# Tuning the c-axis Drude plasma energy of Ag (P6_3/mmc) by pressure

The search concerns Ag (P6_3/mmc) and asks which pressure brings its c-axis Drude plasma energy to 9.12 eV, within 0.01 eV. The answer is obtained from PBEsol calculations in VASP. Calculations are available only at 0, 2.5, 5 and 7.5 GPa.

Initially, a run is made at 2.5 GPa. It returns 9.09 eV. Since the result falls short of the target and the direction of the dependence is not yet known, a further run follows at 0 GPa. The result there is 9.01 eV. The change went in the wrong direction, so the search turns to the opposite side. At 7.5 GPa the value is 9.21 eV. A straight line through the two most recent results suggests the target near 4.1 GPa. The closest available setting is at 5 GPa, and there the value is 9.16 eV. The target of 9.12 eV lies between the results for 2.5 GPa and 5 GPa, which are neighbouring settings, but neither result is within the tolerance. The closer of the two is 2.5 GPa, with 9.09 eV. Linear interpolation between the two results reaches the target at about 3.6 GPa.